Biaxial strain in the (0001) plane as a control on the density of states near the Fermi level of HfMoCN (P3m1)

We ask at which biaxial strain in the (0001) plane the density of states near the Fermi level of HfMoCN (P3m1) reaches 0.491 states/eV per atom, within 0.009 states/eV per atom, and answer this with calculations using TPSS in VASP 6.6.1. The crystal structures rest on a relaxation with PBEsol, carried out before the present calculations. Runs are available at -1.5, 0, +1.5 and +3 % and at no other settings.

Starting at 0 %, we find 0.355 states/eV per atom. The value lies below the target. One run alone does not reveal the direction, so we try +1.5 % next and obtain 0.416 states/eV per atom.

The two most recent runs define a straight line that meets the target at about +3.3 %. The run at +3 %, the nearest available setting, gives 0.493 states/eV per atom. That meets the target: at +3 %, the result is 0.493 states/eV per atom, after three runs in all.